## Search for a target mean nearest-neighbour distance among crystals of space group P-6

Calculations with PBE in VASP 6.6.1 are used to find which of 16 crystals of space group P-6 has a mean nearest-neighbour distance of 1.92 Å to within 0.03 Å, treating one candidate at a time. Values of mean atomic mass, already available for each candidate, are as follows.

| candidate | mean atomic mass (u) |
|---|---|
| Si3Pb3N8 | 58.4 |
| Hf3Rh3Si2Ge | 108.1 |
| Sr2Hg2TeC | 119.3 |
| Hf3Rh3SiGe2 | 113.1 |
| Fe6AsP2 | 52.4 |
| Ta2NbC3 | 81.8 |
| Hf3Ge3N8 | 61.8 |
| WMoN2 | 77.0 |
| HfWO2 | 98.6 |
| CdW6SiSe6 | 122.7 |
| Ni3Pd3Si2Ge | 69.3 |
| CrWO2 | 67.0 |
| ZrWO2 | 76.8 |
| TiWO2 | 65.9 |
| HfWN2 | 97.6 |
| Ta2MoN3 | 83.3 |

Earlier results show a trend for crystals of space group P-6: those with a higher mean atomic mass mostly have a larger mean nearest-neighbour distance. Candidates are chosen with this in mind. The first candidate is CdW6SiSe6, with a calculated mean nearest-neighbour distance of 2.69 Å. This is above the target, so a crystal with a lower mean atomic mass is taken next. The choice is TiWO2, whose mean atomic mass is 65.9 u, and it gives 2.04 Å. The result lies above the target. Moving to a lower mean atomic mass, the next candidate is Si3Pb3N8 (58.4 u), which gives 1.86 Å. Joining the last two results by a straight line places the target near a mean atomic mass of 60.9 u. Among the candidates left, Hf3Ge3N8 (61.8 u) is the closest, and its calculation yields 1.92 Å. This satisfies the tolerance, so the crystal is the one sought. The search required four runs in total.